Which of 9 crystals of space group Cm has a Fermi velocity of 8.11 ×10⁵ m/s, within 0.20 ×10⁵ m/s? The candidates were calculated one at a time with PBE in Quantum ESPRESSO 7.5 to answer this.

Known from earlier work, the volume per atom of each candidate appears in the table below.

| candidate | volume per atom (Å³) |
|---|---|
| AlInSbN | 20.435 |
| TiTaSiGe | 16.058 |
| GaInSbN | 20.726 |
| NiCu2Ru | 12.254 |
| B2SbN | 12.798 |
| InAlSb2 | 25.984 |
| Co2CuRu | 12.025 |
| TaNbCN | 11.233 |
| B2AsN | 10.928 |

The choice of candidates was guided by a trend seen earlier for crystals of space group Cm: where the volume per atom is larger, the Fermi velocity is mostly higher as well.

Starting with TiTaSiGe, the calculation yields 4.30 ×10⁵ m/s.

As the result falls short of the target, InAlSb2, with a larger volume per atom of 25.984 Å³, is calculated next and gives 8.24 ×10⁵ m/s.

This is the crystal that was sought, and the search ends here.